Screening crystals that contain tellurium for a chosen minimum optical phonon frequency

Let's find a crystal among 12 crystals that contain tellurium whose minimum optical phonon frequency is 27.4 cm⁻¹, within 1.0 cm⁻¹. We run the unnamed code with r2SCAN on one candidate at a time. For every candidate we already know the mean atomic mass, listed below.

| candidate | mean atomic mass (u) |
|---|---|
| Zn3Te2S (P3m1) | 80.57 |
| ZnAg2GeTe4 (I-4) | 108.02 |
| Zn3Te2Se (Imm2) | 88.39 |
| Hg3TeS2 (P3m1) | 132.25 |
| TaCuAg2Te4 (P-42m) | 121.33 |
| ZnAu2GeTe2Se2 (P1) | 118.14 |
| Cd2TeSe (R3m) | 107.85 |
| CdHgTeSe (Pmm2) | 129.89 |
| Ag2SnTe3 (Cmc2_1) | 119.54 |
| Cd2HgTe3 (P3m1) | 134.70 |
| TeSeO6 (R-3) | 37.82 |
| Cd3TeSe2 (Cmc2_1) | 103.80 |

We can use a trend from earlier results: among crystals that contain tellurium, when the mean atomic mass goes up, the minimum optical phonon frequency mostly goes down. So when the minimum optical phonon frequency should be lower, we pick a candidate whose mean atomic mass is higher.

Starting with Zn3Te2Se, the minimum optical phonon frequency is 57.1 cm⁻¹.

The result exceeds the target, so a higher mean atomic mass is needed. Cd3TeSe2 has 103.80 u and gives 31.8 cm⁻¹.

Linearly, the last two results point to a mean atomic mass near 106.48 u. The closest candidate still open is Cd2TeSe at 107.85 u, which gives 30.8 cm⁻¹.

Too high. ZnAg2GeTe4, whose mean atomic mass is 108.02 u, is higher in mean atomic mass and gives 27.6 cm⁻¹.

That matches the target of 27.4 cm⁻¹, and we can stop after four runs.